Which of 10 crystals that contain titanium has an elastic constant C11 of 88 GPa, within 20 GPa? The elastic constant C11 is calculated with PBE in VASP, one candidate at a time. Earlier calculations give the volume per atom of each candidate:

```
candidate          structure  volume per atom (Å³)
TiNbB2                P4/mmm                  11.9
NaTiTlF6               F-43m                  17.2
HfTi2N3                P-3m1                  10.3
ZrTiC2                P4/mmm                  11.7
TiAl2               fluorite                  19.9
CsRbTiCl6              F-43m                  31.3
MgTiO3      cubic perovskite                  11.3
KNaTiF6                F-43m                  16.5
LiTiSnSbO6                R3                  12.2
Ti3Sn             Cu3Au type                  18.1
```

Among crystals that contain titanium, a larger volume per atom has mostly gone with a lower elastic constant C11 in earlier results, and the choice follows this.

Start with Ti3Sn: 126 GPa. The result is too high. TiAl2, with the larger volume per atom of 19.9 Å³, follows and gives 82 GPa. This crystal is therefore the answer, found after two runs.